This search covers 12 crystals of four elements. The target is a formation energy of -2.59 eV/atom, within 0.10 eV/atom. We run PBE in the unnamed plane-wave code for one candidate at a time. The table below shows the volume per atom for each candidate. These values come from earlier calculations.

| candidate | volume per atom (Å³) |
|---|---|
| AlInBiAs (Pm) | 31.1 |
| AlIn4Sb3N2 (R3m) | 26.3 |
| Ba2NbGaO6 (Pmm2) | 13.7 |
| BaTi2PbO6 (R3m) | 13.2 |
| PtWSe2S2 (Imm2) | 22.2 |
| Sc2AlGa3N6 (Cm) | 10.7 |
| MgCd4Te4S (Cm) | 33.6 |
| ZrAg2PbTe4 (Cmm2) | 37.0 |
| Hf2SiSnO8 (Imm2) | 11.6 |
| LiIn2CuS4 (I-4) | 22.5 |
| Zn4CdSe2S3 (Cm) | 22.6 |
| Ti3VSi2Ge2 (Pmmm) | 15.1 |

Which candidate comes next? For crystals of four elements, earlier results help. A larger volume per atom there mostly means a higher formation energy. First we calculate BaTi2PbO6. Its formation energy is -2.70 eV/atom. The result is too low, so we go to a larger volume per atom. The next candidate is Ti3VSi2Ge2 (volume per atom 15.1 Å³). We get -0.40 eV/atom. A linear estimate from the last two results gives a volume per atom of about 13.3 Å³. Among the crystals left, Ba2NbGaO6 is nearest, at 13.7 Å³. It gives -2.62 eV/atom. This matches the target of -2.59 eV/atom. The search ends here.